To determine at which pressure the lattice parameter c of Si8SnC (R3m) comes to 46.28 Å (within 0.07 Å), we performed a series of LDA calculations with CP2K 2026.2. Runs can be carried out only at 0, 3, 6 and 9 GPa, with no intermediate settings.

A first calculation at 6 GPa gives a value of 45.80 Å. It is known that pressure usually shortens the lattice parameters. As the value reached so far is too low, the search moves to the side this points to, where 3 GPa gives 46.08 Å. According to a linear estimate from the last two runs, the target is reached at about 0.9 GPa. At 0 GPa, the closest available setting, we find 46.43 Å. The search ends without a setting inside the tolerance. The neighbouring settings 0 GPa and 3 GPa give results on either side of 46.28 Å, and of these, 0 GPa is the closer, with 46.43 Å. Linear interpolation between the two gives about 1.3 GPa for the target.